Screening crystals that contain barium for a target Debye temperature

The workflow calculates the Debye temperature of 11 crystals that contain barium, one at a time. It stops when a result lies within 10.00 K of 534.27 K. The calculations use PBE in Quantum ESPRESSO 7.5. Each candidate's mean atomic mass is available before the search starts. The values are as follows.

| candidate | mean atomic mass (u) |
|---|---|
| BaHg (CsCl type) | 168.96 |
| Ba2NbAlO6 (Fm-3m) | 49.05 |
| BaSrLiReO6 (F-43m) | 51.41 |
| Ba3SrCl4F4 (I4mm) | 59.78 |
| BaSrCl2F2 (Imma) | 55.64 |
| Ba2Si (antifluorite) | 100.92 |
| Ba2TaAlO6 (P4/mmm) | 57.86 |
| Ba3CdO4 (Pm-3m) | 73.55 |
| BaTe (rock salt) | 132.47 |
| Ba2ZrPbO6 (P4/mmm) | 66.91 |
| BaSrTeO (P4/mmm) | 92.14 |

Among crystals that contain barium, a higher mean atomic mass mostly goes with a lower Debye temperature. The search uses this to choose the next candidate. BaTe is calculated first. It gives 170.69 K. The target is higher than this result. The next choice is Ba2NbAlO6, whose mean atomic mass is lower, at 49.05 u. It gives 540.54 K. This is the crystal the search was looking for. It was found after two runs.